To establish the strain along [010] under uniaxial stress at which the uniaxial stress of HfTi3C2N2 (Pmm2) equaled -6.2 GPa to within 1.0 GPa, a series of GFN1-xTB calculations was run in tblite. Only the settings -3, -1.5, +1.5 and +3 % were available for the calculations.

The starting point was -3 %, with a result of -12.6 GPa.

The result was too low, so the next setting was taken on the side indicated by the relation that more stretching needs more tensile stress. +1.5 % was then calculated, giving 5.0 GPa.

Drawing a straight line through the last two points gave an estimate of about -1.4 %. The nearest available setting was -1.5 %, which gave -5.8 GPa.

The target of -6.2 GPa was thus met within the tolerance, and no further runs were made.